### Finding a target band gap within crystals of space group R-3m

Goal: a band gap of 1.7 eV, with a tolerance of 0.2 eV. Candidates: 12 crystals of space group R-3m. Method: r2SCAN+D3(BJ) in GPAW 26.7.0, one crystal per run. Before these calculations, all structures had been relaxed with r2SCAN.

The mean atomic mass is already known for every candidate:

| candidate | mean atomic mass (u) |
|---|---|
| Rb2LiInCl6 | 50.5 |
| RbN3 | 31.9 |
| K2SrC2O6 | 26.0 |
| K2CaC2O6 | 21.7 |
| NaN3 | 16.3 |
| Zn2Al3InO8 | 32.5 |
| Cs2LiInCl6 | 60.0 |
| K4ZnAs2 | 53.1 |
| CsGa7 | 77.6 |
| K4ZnP2 | 40.5 |
| LiN3 | 12.2 |
| Bi | 209.0 |

In earlier results on crystals of space group R-3m, mean atomic masses and band gaps mostly move in opposite directions: a higher mean atomic mass, a smaller band gap. That guides the choice.

A first run on Zn2Al3InO8 returns a band gap of 3.5 eV. Above target, so CsGa7 is chosen for its higher mean atomic mass of 77.6 u. It yields 0.0 eV. A straight line through the last two results puts the target at a mean atomic mass of about 55.7 u. Closest among those left is K4ZnAs2 (53.1 u), which gives 1.1 eV. Linear estimate from the last two results: a mean atomic mass near 39.7 u. Of the remaining candidates, K4ZnP2, at 40.5 u, comes nearest. Result: 1.3 eV. No match was found. Given the rule that guided the search and the values found so far, the mean atomic mass of the wanted crystal should fall between 32.5 u and 40.5 u. Every untried candidate lies outside that range. The nearest value came from K4ZnP2, at 1.3 eV.